## Finding the share of Co replaced by Ru that gives Co (fcc) a target density of states near the Fermi level

Goal: a density of states near the Fermi level of 1.246 states/eV per atom (tolerance 0.010 states/eV per atom) for Co (fcc), by adjusting the share of Co replaced by Ru. Method: PBE in VASP 6.6.1. Calculations can be carried out at 0, 3.7, 6.25 and 12.5 % and at no other setting.

I started at 12.5 % and obtained 1.367 states/eV per atom.

Because the first result was too high at the extreme setting, only one side of the range is left to search. I took 3.7 % next and obtained 1.212 states/eV per atom.

The linear estimate from the two latest runs is 5.6 %. Taking the nearest setting, 6.25 %, I obtained 1.286 states/eV per atom.

This search stops without a setting that meets the tolerance. The target of 1.246 states/eV per atom falls between the results of the adjacent settings 3.7 % and 6.25 %, and neither is close enough. The best available is 3.7 %, which gave 1.212 states/eV per atom. A linear estimate between them places the target at about 4.9 %.